Which share of Al replaced by Ga gives AlAs (rock salt) a density of 5.32 g/cm³, to a tolerance of 0.08 g/cm³? Runs with PBE in VASP 6.6.1 settle the question. Only the settings 0, 25, 50, 75 and 100 % may be used for the runs.

The search begins at 75 %, which gives 5.74 g/cm³. The result lies above the target. To learn which way to go, a second calculation is made at 50 %, giving 5.35 g/cm³. The result meets the target within the tolerance, and the search stops here, after two runs.